Which of these 9 crystals that contain copper has a density of 6.147 g/cm³, within 0.090 g/cm³? To answer that, the candidates were calculated one at a time with vdW-DF-cx in SIESTA.

The mean atomic mass of every candidate was known beforehand. Here it is:

```
candidate	structure	mean atomic mass (u)
Al2CuAgO4	P-6m2	36.2
Cu4Te3Se	P4mm	89.5
LiCu	R-3m	35.2
AlCuO2	R-3m	30.6
GaCuBr4	C2/m	75.5
Cu2GeO4	I4_1/amd	37.7
ZnCuAgSnS4	I-4	60.5
Cu6PdPt	Fm-3m	85.3
Cu2AsF	P-4m2	55.3
```

A helpful pattern from earlier work on crystals that contain copper is that those with a higher mean atomic mass mostly have a higher density. We can use that to decide which candidate to try.

The first candidate is Cu6PdPt, and its density comes out at 11.442 g/cm³.

The value is too high. Going to a lower mean atomic mass leads to AlCuO2 at 30.6 u, which gives 5.055 g/cm³.

The last two results, joined by a straight line, reach the target at a mean atomic mass near 40.0 u. Cu2GeO4 is the nearest remaining candidate, at 37.7 u, and comes out at 5.789 g/cm³.

Since the value falls short, the next candidate is Cu2AsF, whose mean atomic mass of 55.3 u is higher. The result is 6.127 g/cm³.

This is close enough to the target of 6.147 g/cm³, so the search ends here, after four runs.